Effective hole mass across crystals that contain zirconium: locating a match

Goal: an effective hole mass of 0.568 mₑ, with a tolerance of 0.020 mₑ. Candidates: 11 crystals that contain zirconium. Method: PBE+D3(BJ) in VASP, one crystal per run.

Below, the band gap of each candidate, taken from earlier calculations.

| candidate | structure | band gap (eV) |
|---|---|---|
| ZrSn4Se2S8 | P3m1 | 0.529 |
| ZrIN | R-3m | 0.696 |
| ZrHfTiS6 | R3 | 0.322 |
| ZrHf2PtS8 | P-1 | 0.513 |
| ZrHf3Se2S6 | Cm | 0.401 |
| Zr4SeS7 | P3m1 | 0.329 |
| ZrSn2Se5S | P3m1 | 0.407 |
| ZrHfGe2O8 | Pmm2 | 1.082 |
| ZrHf2Se2S4 | P3m1 | 0.423 |
| ZrTiN2Cl2 | P2/m | 1.050 |
| ZrHfSe2S2 | P3m1 | 0.446 |

The choice rests on earlier results for crystals that contain zirconium. There, the effective hole mass is mostly larger where the band gap is larger.

To begin, ZrHf3Se2S6 was calculated. It gives 0.265 mₑ. To bring the value up, the next candidate has a larger band gap: ZrIN (0.696 eV). It returns 0.637 mₑ. Above target, so ZrSn4Se2S8 is chosen for its smaller band gap of 0.529 eV. It yields 0.580 mₑ. That matches 0.568 mₑ within the tolerance, so this is the crystal.